# Searching crystals of space group P-3m1 for a chosen maximum zone-centre phonon frequency without LO shift

Among 11 crystals of space group P-3m1, we look for a maximum zone-centre phonon frequency without LO shift of 598.94 cm⁻¹, within 20.00 cm⁻¹. Calculations with r2SCAN+rVV10 in VASP handle one candidate at a time.

Each candidate's volume per atom is already known from past calculations. The table gathers them in one place.

| candidate | volume per atom (Å³) |
|---|---|
| Ge2Sb2Te5 | 30.1 |
| Ge2As2Te5 | 27.5 |
| GaInTe2 | 33.2 |
| FeH2O2 | 8.0 |
| TiSnS4 | 21.2 |
| HfSnS4 | 22.6 |
| GaInS2 | 23.9 |
| ZrHfSe2S2 | 24.0 |
| Ga2TeSe | 27.5 |
| GaInSe2 | 27.0 |
| SnSeS | 24.6 |

For crystals of space group P-3m1, the volume per atom and the maximum zone-centre phonon frequency without LO shift tend to move in opposite directions. Earlier results show that a larger volume per atom mostly means a lower maximum zone-centre phonon frequency without LO shift. The search follows that hint. We start with HfSnS4. The calculation gives 361.27 cm⁻¹. The result is too low. The next pick is TiSnS4, with a smaller volume per atom of 21.2 Å³. It returns 379.57 cm⁻¹. The result falls short. We turn to a crystal with a smaller volume per atom: FeH2O2, at 8.0 Å³. Its result is 3747.08 cm⁻¹. Here the search comes to an end. The results and the guiding rule suggest that the volume per atom of the wanted crystal lies between 8.0 Å³ and 21.2 Å³. Every untried candidate lies outside that range. The best result, 379.57 cm⁻¹, belonged to TiSnS4. That closes the search after three runs.